The aim is to find which of 16 crystals that contain gallium has a band gap of 1.0 eV, within 0.1 eV. The band gap is calculated for one candidate at a time with HSE06+D3(BJ) in VASP 6.6.1. Before these calculations, the structures were relaxed with a different method, PBE. The mean atomic mass is already known for each candidate and is listed in the table below.

\begin{tabular}{lr}
\hline
candidate & mean atomic mass (u) \\
\hline
ZnGa2Te4 (I-4) & 102 \\
GaIn2As3 (I-4m2) & 87 \\
Ga4Sb2AsP (Pm) & 79 \\
Ga2In2AsP3 (R3m) & 67 \\
GaP (zinc blende) & 50 \\
BaGaGeH (P3m1) & 70 \\
Ga6As3P2N (P31m) & 60 \\
GaInAs2 (P-4m2) & 84 \\
AlGa2As3 (P3m1) & 65 \\
AlGa2InO6 (R3) & 38 \\
GaIn2AsP2 (Imm2) & 73 \\
GaP (wurtzite) & 50 \\
Al2GaIn9As12 (Cm) & 86 \\
Ga2InP3 (P6\_3mc) & 58 \\
Al2Ga2P3N (Cm) & 38 \\
Ga5As2P3 (R3m) & 59 \\
\hline
\end{tabular}

The next candidate was chosen using a trend from earlier results for crystals that contain gallium: a higher mean atomic mass mostly goes with a smaller band gap.

For the first candidate, GaP (zinc blende), the result is 2.3 eV. The value lies above the target. The next candidate, GaIn2AsP2, has a higher mean atomic mass of 73 u and gives 1.0 eV. This crystal meets the target within the tolerance, which ended the search after two runs.